The target is a density of 7.0 g/cm³, within 0.1 g/cm³, among 11 crystals of space group P1. Calculations with Stillinger-Weber in LAMMPS were done for one candidate at a time.

The following table lists the known mean atomic mass of each candidate.

```
candidate       mean atomic mass (u)
Zn4TeSe2S                         72
Zn3Cd2HgS6                        68
Zn4Hg5Te6S3                      118
Zn2Cd3HgTe6                      120
ZnCd8Hg3Se10S2                   101
Hg4Te2SeS                        146
CdHg4Te4Se                       150
ZnCd2HgS4                         77
ZnCd6HgSe8                        98
ZnCdHgTe3                        127
Zn10Te3SeS6                       65
```

For crystals of space group P1, earlier results suggest that a higher mean atomic mass usually goes with a higher density. This trend helped to decide which candidate to try next.

First, Hg4Te2SeS was calculated, and the result is 8.1 g/cm³. Since the result is too high, I moved to Zn4Hg5Te6S3, whose mean atomic mass is lower at 118 u, and this gives 7.0 g/cm³. This lies close enough to the target of 7.0 g/cm³, so the search ended with this crystal after two runs.